# GaGe2SbTe5 (P3m1): adjusting the biaxial strain in the (0001) plane to obtain a set mean nearest-neighbour distance

For GaGe2SbTe5 (P3m1), the biaxial strain in the (0001) plane was varied to bring the mean nearest-neighbour distance to 2.9367 Å, within 0.0020 Å. Each run was a rev-vdW-DF2 calculation in Quantum ESPRESSO. Calculations could be done only for the settings -2, -1, 0, +1 and +2 %, and no values between or beyond these were available.

The first run, at 0 %, gave 2.9269 Å. At this point the value was too low. From physics, stretching a crystal usually moves its atoms apart. Following this, +2 % was run next and gave 2.9473 Å. A linear estimate based on the last two runs gave about +1.0 %. The run at the nearest available setting, +1 %, gave 2.9373 Å. The result was within the tolerance, and the search ended here after three runs.